Matching a target band gap within crystals that contain selenium

12 crystals that contain selenium are candidates. Target band gap: 2.2 eV, within 0.2 eV. Each is calculated in turn with mTASK in VASP 6.6.1. Relaxation of the structures was done earlier, with r2SCAN.

Each candidate with its known mean atomic mass:

| candidate | structure | mean atomic mass (u) |
|---|---|---|
| Zn5HgSe2S4 | P3m1 | 68 |
| Mg2TeSe | P3m1 | 64 |
| Ba2CdSe2F2 | P-4m2 | 83 |
| Au2Pd10SeS | I4/mmm | 112 |
| Zn3TeSeS | Imm2 | 72 |
| Ga2TeSeS | Cc | 76 |
| Mg4SeO3 | Pm-3m | 28 |
| TiSe2 | rutile | 69 |
| BeCu2SnSe4 | Ama2 | 71 |
| Pb4Se5S3 | Cm | 110 |
| Zn5CdSe2S4 | P3m1 | 60 |
| InCuSe2 | I-42d | 84 |

The choice is guided by earlier results for crystals that contain selenium: where the mean atomic mass is higher, the band gap is mostly smaller.

Start with Pb4Se5S3. Its band gap is 0.2 eV.

The result is too low, so InCuSe2 follows, its mean atomic mass lower at 84 u. Result 0.5 eV.

That is too low, so the next candidate has a lower mean atomic mass: Zn5HgSe2S4, with 68 u. It gives 2.2 eV.

This crystal meets the target of 2.2 eV within tolerance. Search ends.